Matching a desired effective electron mass within a set of crystals of four elements

This section shows how to search a set of 12 crystals of four elements for an effective electron mass of 0.309 mₑ, within 0.020 mₑ. The effective electron mass of each candidate is calculated in turn with optB86b-vdW in VASP 6.6.1. The crystal structures used here had previously been relaxed with PBEsol.

The following table gives the band gap for every candidate. These values were obtained in earlier calculations.

| candidate | structure | band gap (eV) |
|---|---|---|
| Al2GaInO6 | Pm | 2.571 |
| Ca4SbBr2N | I-4m2 | 1.370 |
| Mg3Cd4Te6Se | Cm | 1.238 |
| AlGa4InN6 | Cm | 1.451 |
| KLuZnH6 | P3m1 | 1.141 |
| Si4GeSnO12 | C222 | 3.624 |
| AlGa2In3P6 | P31m | 0.997 |
| HfSi2GeO8 | Pm | 2.013 |
| Ba2GeSnF12 | C2/m | 5.356 |
| Al2GaInO6 | Cm | 2.796 |
| AlGaCu2O4 | P-3m1 | 1.474 |
| YScAlN3 | I4mm | 0.365 |

For crystals of four elements, earlier results suggest a simple rule: where the band gap is larger, the effective electron mass is mostly larger as well. We let this rule guide the search.

A first calculation is made for YScAlN3. The result is 0.205 mₑ.

The result lies below the target. We therefore turn to AlGa2In3P6, which has a larger band gap of 0.997 eV, and obtain 0.131 mₑ.

This is a step in the wrong direction, although the rule of thumb suggested otherwise. The band gap is clearly not all that counts, as the case of AlGa2In3P6 shows. We are below the target, so we look for a larger band gap. The choice falls on Al2GaInO6 (Pm), with 2.571 eV, which gives 0.308 mₑ.

This crystal meets the target within the tolerance, which concludes the search.